Finding the biaxial strain in the (0001) plane that gives ReWMo2S8 (P3m1) a chosen maximum atomic spin moment

For ReWMo2S8 (P3m1), the biaxial strain in the (0001) plane is varied until the maximum atomic spin moment reaches 0.36 μB within 0.01 μB, with each run calculated by PBE+D3(BJ) in VASP. At settings other than 0, +0.75, +1.5 and +2.25 %, no runs could be done.

We start at 0 %, which gives 0.25 μB.

With the first run at the limit of the range and its value too low, only the settings on the far side were left to try. +1.5 % came next and gave 0.38 μB.

With the target between the values at 0 % and +1.5 %, the next setting is +0.75 %, which gives 0.36 μB.

The result lies close enough to 0.36 μB to count as a match, and the search stopped here.